## A target longitudinal speed of sound among crystals of four elements

Calculations with SevenNet-l3i5 in SevenNet are used to find which of 15 crystals of four elements has a longitudinal speed of sound of 7.847 km/s. Candidates are taken one by one, and a deviation of up to 0.200 km/s is accepted.

Known values of the volume per atom, from earlier calculations, are listed for each candidate below.

```
candidate            volume per atom (Å³)
MgCd3Se3S (R3m)                      28.3
Ba3ZrHf2O9 (P4/mmm)                  15.0
Ba3SrZr4O12 (Pm)                     15.1
Zn2SiGeAs4 (Ama2)                    23.1
ZnAl4CdO8 (F-43m)                    10.3
NaAgBi2O6 (R3)                       15.2
MgZn4HgO6 (Cm)                       13.3
NaMn2InSe4 (I-42m)                   28.6
YCd4AsO4 (P4/mmm)                    17.3
Zn2Cd2Se3S (Pm)                      25.9
CoNiIrSi6 (Imm2)                     13.9
La2MnSiO6 (P-1)                      12.0
Na3Ta2SbO9 (P-3m1)                   12.5
Sc2AlGa3N6 (P2/m)                    10.2
TaNbAsP (Imm2)                       17.0
```

Previous results for crystals of four elements suggest a link: a larger volume per atom mostly comes with a lower longitudinal speed of sound. The choice of candidates follows this.

First comes Ba3SrZr4O12, with a longitudinal speed of sound of 6.514 km/s. That is too low, so the next candidate has a smaller volume per atom: Sc2AlGa3N6, with 10.2 Å³. It gives 7.868 km/s. That settles it: this is the crystal that was looked for.